The question: at which strain along [001] under uniaxial stress does the volume per atom of ZrNbCN (P4/mmm) reach 11.58 Å³, within 0.01 Å³? Calculations with vdW-DF-cx in SIESTA answer it. Only the settings -1.5, -1, -0.5 and 0 % are open to us.

The search starts at 0 %, which gives 11.62 Å³. At this point the value is too high. A known fact helps here: stretching a crystal usually gives it more volume. It points the search toward -1 %. The value for -1 % is 11.54 Å³.

Draw a straight line through the last two results. It meets the target near -0.50 %. We run the nearest setting, -0.5 %, and get 11.58 Å³. This falls within the tolerance. No further runs are needed.